## Searching bromine-doped crystals that contain sulfur for a chosen change in volume per atom

Among 12 bromine-doped crystals that contain sulfur, one was sought with a change in volume per atom of 2.26 %, within 0.10 %. The rev-vdW-DF2 calculations, run in VASP 6.6.1, took one candidate at a time.

For each candidate, the distance to the site's neighbours was known from previous calculations. These values are collected in the following table.

```
candidate	crystal structure	defect	mean distance to neighbours (Å)
Ta2CuS4	P3m1	Br-doped, cell of 28 atoms	2.3161
WMo2Se2S4	P3m1	Br-doped, cell of 36 atoms	2.6323
W4TeSe6S	P3m1	Br-doped, cell of 48 atoms	2.6486
WS2	P6_3/mmc	Br-doped, cell of 24 atoms	2.6548
Sn2SeS3	P3m1	Br-doped, cell of 24 atoms	2.8882
TaMoSe3S	P3m1	Br-doped, cell of 24 atoms	2.6307
ZnPbS2	R3m	Br-doped, cell of 28 atoms	2.7350
NbVSe2S2	P3m1	Br-doped, cell of 24 atoms	2.7325
ZrSnSeS3	P3m1	Br-doped, cell of 24 atoms	2.8028
Mo2SeS3	P2_1/m	Br-doped, cell of 24 atoms	2.6502
Sc2Ge2S5	P-3m1	Br-doped, cell of 36 atoms	2.9349
PtSn2S6	C2/m	Br-doped, cell of 27 atoms	2.7984
```

The choice of candidates drew on a pattern seen earlier in bromine-doped crystals that contain sulfur: where the distance to the site's neighbours was larger, the change in volume per atom was mostly larger as well.

The search began with Br-doped ZrSnSeS3, which gave -0.29 %. With the result too low, the next pick was Br-doped Sc2Ge2S5, whose distance to the site's neighbours was larger at 2.9349 Å. It gave 2.38 %. According to a linear estimate, the target corresponded to a distance to the site's neighbours of about 2.9290 Å. The best match left was Br-doped Sn2SeS3, at 2.8882 Å, giving 2.21 %. The match was close enough to 2.26 %, and the search among the crystals ended with this one.